Selecting a crystal from crystals that contain tin by its effective hole mass

The task is to identify, among 10 crystals that contain tin, a crystal whose effective hole mass equals 1.28 mₑ within 0.04 mₑ. Calculations are performed with SCAN in VASP for one candidate at a time.

Earlier calculations provide the band gap for every candidate, and these values are collected in the table below.

| candidate | structure | band gap (eV) |
|---|---|---|
| Ba3SnO4 | Amm2 | 1.982 |
| MgAl2SnO6 | R32 | 2.208 |
| SnO2 | I4_1/amd | 2.244 |
| CsSnI2Br | P4/mmm | 0.373 |
| TiGeSn2Se4S4 | C2 | 1.294 |
| ThPdSn | half-Heusler | 0.544 |
| KSnAs | P6_3mc | 0.557 |
| Si13Sn | R3 | 0.822 |
| SrAl2SnO6 | I-42m | 1.388 |
| ZrGeSn2Se4S4 | C2 | 1.681 |

For crystals that contain tin, earlier results indicate that a larger band gap mostly comes with a larger effective hole mass, so the next candidate is picked accordingly.

1. As the first candidate we take ThPdSn. Its effective hole mass comes out at 0.27 mₑ.
2. Because the last result is too low, we move to SrAl2SnO6, whose band gap of 1.388 eV is larger. The calculation yields 1.25 mₑ.

This crystal thus meets the target within the tolerance, which concludes the search after two runs.